On the biaxial strain in the (0001) plane required for a given density of MgSO (R3m)

The aim was a density of 2.698 g/cm³ for MgSO (R3m), to within 0.005 g/cm³, by adjusting the biaxial strain in the (0001) plane. The calculations used PBEsol in GPAW 26.7.0. Please keep in mind that only -0.8, 0, +0.8 and +1.6 % can be computed. Intermediate settings are not accessible.

At 0 %, the calculation gives 2.771 g/cm³. At this point the result is too high. It is known that stretching a crystal usually lowers its density, so the search moves to +1.6 %. This gives 2.701 g/cm³. This meets the target within the tolerance. The search is complete after two runs.